## Finding the pressure that gives WSi2 (I4/mmm) the desired volume per atom

The aim here is to find the pressure at which the volume per atom of WSi2 (I4/mmm) reaches 13.16 Å³ within 0.04 Å³, using PBEsol calculations in VASP 6.6.1. Runs are available at 0, 4, 8, 12 and 16 GPa and at no other settings, which means the setting in question can only be one of these.

The search begins at 0 GPa, where the result is 13.38 Å³.

It is known that pressure lowers the volume per atom. With the current value too high, this pointed the search toward 8 GPa, and the run there gave 12.96 Å³.

Drawing a straight line through the two most recent points puts the target at roughly 4.2 GPa, and the run at 4 GPa, the nearest available setting, yields 13.16 Å³.

That is close enough to 13.16 Å³ to fall within the tolerance, and no further runs were needed.